Which of 13 films that contain lithium has a surface energy of 1.98 J/m², within 0.07 J/m²? The surface energy is calculated with LDA in VASP 6.6.1, one candidate at a time. We start from earlier calculations of the mean nearest-neighbour distance. The table gives it for every candidate.

```
candidate	crystal structure	film	mean nearest-neighbour distance (Å)
LiSi2N3(110)	Cmc2_1	9.1 Å	1.731
LiGaO2(11-20)	R-3m	7.2 Å	1.911
Li2NbBiO6(11-20)	R-3	5.1 Å	1.921
LiCu2Sn(10-10)	P6_3/mmc	7.3 Å	2.430
LiMg2Sn(010)	Cm	6.5 Å	2.914
Li2CuO2(010)	Immm	7.2 Å	1.873
LiBSe2(11-20)	P3m1	7.0 Å	2.065
LiAuSn2(10-10)	P-3m1	11.2 Å	2.642
LiHg3(0001)	P6_3/mmc	4.7 Å	3.022
Li3ICl2(100)	I4/mmm	7.8 Å	2.454
LiAg3(100)	I4/mmm	3.9 Å	2.704
LiBeAs(001)	P4/nmm	6.1 Å	2.432
Li3AlGa2O6(100)	C2/m	12.9 Å	1.919
```

We rely on a trend seen in films that contain lithium. There, the surface energy is mostly lower when the mean nearest-neighbour distance is larger. The trend applies only to films that contain lithium. First comes Li2CuO2(010). The calculated surface energy is 0.77 J/m². This is too low. The next candidate should have a smaller mean nearest-neighbour distance. LiSi2N3(110), at 1.731 Å, gives 1.99 J/m². This crystal is the one we were looking for. The search ends after two runs.